Setting the volume per atom of WS2 (P6_3/mmc) by strain along [11-20] under uniaxial stress

We need the strain along [11-20] under uniaxial stress that brings the volume per atom of WS2 (P6_3/mmc) to 17.796 Å³, within 0.010 Å³. Runs are made with r2SCAN+D3(BJ) in VASP. Results can be obtained only for -2.25, -1.5, -0.75 and 0 %.

The first run is at 0 %. It gives 17.966 Å³. It is known that stretching a crystal usually gives it more volume. The value is too high, so -1.5 % is the next setting. It gives 17.794 Å³.

This falls within the tolerance, and the search is done. An exact 17.796 Å³ would fall near -1.483 %, interpolated between runs.